# Co2Ni6Si3Ge (P3m1): mean nearest-neighbour distance controlled by pressure

The aim was to find the pressure for which the mean nearest-neighbour distance of Co2Ni6Si3Ge (P3m1) equals 2.293 Å within 0.002 Å. All runs used PBEsol in VASP. Calculations are available only at the following settings: 0, 5, 10 and 15 GPa.

The search started at 10 GPa with a result of 2.280 Å. Because pressure usually brings the atoms closer together, a value that is too low indicates on which side the target lies. The next run was therefore made at 5 GPa and yielded 2.294 Å. The result is within the tolerance, so no further runs were required.